Objective: find the strain along the line at right angles to a shortest lattice vector under uniaxial stress at which the band gap of WS2 (single layer) reaches 1.83 eV within 0.01 eV. Each run is a PBE calculation in CP2K. Runs are available only at the following settings: 0, +0.5, +1 and +2 %.

Starting at +0.5 %, the result is 1.78 eV.

This is below the target. One run does not show in which direction to move, so a second run is made at 0 %. It gives 1.83 eV.

The tolerance is met. No further runs are made.